The task is to pick out, from 13 films that contain silicon, one with an ionisation energy of 4.374 eV within 0.100 eV. The candidates are calculated singly with r2SCAN in GPAW 26.7.0. From previous calculations we know the band gap for every candidate. Here they are:

| candidate | crystal structure | film | band gap (eV) |
|---|---|---|---|
| Si2GeSnC2(100) | I-4m2 | 3.5 Å | 0.50 |
| TiSiO4(010) | Cmmm | 12.6 Å | 1.50 |
| Si4GeSn(11-20) | P3m1 | 4.0 Å, H-capped | 2.27 |
| SiGe2(100) | C2/m | 5.9 Å, H-capped | 1.75 |
| SiGeSn2(11-20) | P3m1 | 8.4 Å, H-capped | 1.17 |
| MgSiAs2(110) | I-42d | 6.3 Å | 0.61 |
| Si2Sn(100) | I-4m2 | 8.2 Å, H-capped | 1.00 |
| SiC(110) | zinc blende | 7.7 Å, H-capped | 2.47 |
| Si2N2O(010) | Cmc2_1 | 8.3 Å | 3.61 |
| Si3GeSn2(11-20) | P3m1 | 6.1 Å, H-capped | 1.60 |
| SiGe(0001) | P-6m2 | 19.4 Å, H-capped | 0.77 |
| SiGe3(11-20) | R3m | 4.0 Å, H-capped | 2.37 |
| Rb2SiF6(110) | Fm-3m | 6.1 Å | 7.63 |

We lean on earlier results for films that contain silicon, in which a larger band gap mostly goes together with a higher ionisation energy. Our first calculation, for SiC(110), gives 5.291 eV. To bring the value down to the target, we chose a crystal with a smaller band gap, namely SiGeSn2(11-20) at 1.17 eV. The result is 4.680 eV. Drawing a straight line through the two latest results, the target should sit at a band gap of roughly 0.52 eV. Among those left, Si2GeSnC2(100) is nearest at 0.50 eV. Its result is 4.083 eV. The straight line through the last two results reaches the target at a band gap of about 0.83 eV, so SiGe(0001), with 0.77 eV, is next. It comes out at 4.432 eV. That matches the target of 4.374 eV, so this crystal is our answer and the search is done.